Which of 10 crystals of four elements has a basal-plane lattice thermal conductivity at 300 K of 4.63 W/(m K), within 0.40 W/(m K), is determined with PET-MAD-S 1.6+D3(BJ) in UPET, the basal-plane lattice thermal conductivity at 300 K being calculated for one candidate at a time. Earlier calculations give the following values of the Debye temperature for the candidates.

| candidate | structure | elastic Debye temperature (K) |
|---|---|---|
| Cd4HgTe3Se2 | R3m | 154.18 |
| CaAlAsO | P6_3mc | 457.97 |
| MgCd4Te3Se2 | R3m | 167.75 |
| Zn2CdHgSe4 | R3m | 202.04 |
| Zn2CdHgS4 | R3m | 230.96 |
| ZnCd4Te3Se2 | R3m | 174.53 |
| Li2Zn2AsP | P-4m2 | 456.00 |
| CaAlSbO | P6_3mc | 362.90 |
| CaAlPO | P6_3mc | 547.90 |
| CaAlBiO | P6_3mc | 290.29 |

Earlier results for crystals of four elements show that a higher Debye temperature mostly goes with a higher basal-plane lattice thermal conductivity at 300 K. This is used to guide the choice.

The first candidate is Cd4HgTe3Se2, for which a basal-plane lattice thermal conductivity at 300 K of 1.23 W/(m K) is obtained. As the value is too low, CaAlBiO is calculated next, its Debye temperature being higher at 290.29 K. The result is 4.55 W/(m K). This crystal matches the target of 4.63 W/(m K), and the search is stopped.